# Dependence of the density of Ga2Te5 (I4/m) on the strain along [100] under uniaxial stress

This section describes how I searched for the strain along [100] under uniaxial stress at which the density of Ga2Te5 (I4/m) equals 5.59 g/cm³ within 0.01 g/cm³, with calculations at the HSE12 level in the unnamed plane-wave code. Only 0, +0.75, +1.5 and +2.25 % can be used as settings.

I started at 0 %, which gives 5.68 g/cm³. The value so far is too high. Since stretching a crystal usually lowers its density, I moved to +0.75 %, which gave 5.64 g/cm³. A straight line through the last two runs reaches the target at about +1.69 %. The nearest available setting is +1.5 %, which gives 5.59 g/cm³. With 5.59 g/cm³ at +1.5 %, the target is met after three runs.